The task was to find, by calculation with PBE+D3(BJ) in VASP 6.6.1, the pressure at which AlCuF4 (Cmmm) has a lattice parameter c of 2.8581 Å within 0.0005 Å. Keep in mind that we can run it at 0, 0.5, 1 and 2 GPa, and at no other setting.

The first run, at 0 GPa, gave 2.8605 Å. The value so far is too high. Since pressure usually shortens the lattice parameters, the next setting belongs on the side that corrects this, so I tried 1 GPa, which gives 2.8555 Å. A linear estimate from the last two runs gives about 0.48 GPa. The next run was therefore at 0.5 GPa, the nearest available setting, with a result of 2.8581 Å. That meets the target within the tolerance, so there was no need to go further. In all, the search used three runs.

For reference, this is the full list of runs, in the same order as they were carried out.

| pressure (GPa) | c (Å) |
|---|---|
| 0 | 2.8605 |
| 1 | 2.8555 |
| 0.5 | 2.8581 |